The question here is at which strain along [001] under uniaxial stress the density of Si5Ge3Sn2 (Cm) reaches 4.191 g/cm³, to within 0.004 g/cm³. We answer it with r2SCAN calculations in VASP 6.6.1. Runs were not possible at arbitrary settings. We could use -1.5, -0.75, 0, +0.75 and +1.5 % and no others.

To start, we try -0.75 %, which gives 4.253 g/cm³. The result so far is too high. Since stretching a crystal usually lowers its density, the next setting should lie on the side that corrects this, so we ran +0.75 %, which gave 4.211 g/cm³. The last two runs define a straight line, and it meets the target at about +1.46 %. Since +1.5 % is the nearest setting we can use, we run there and find 4.189 g/cm³. That is close enough to the target of 4.191 g/cm³, and no further runs were needed. In total the search took three runs.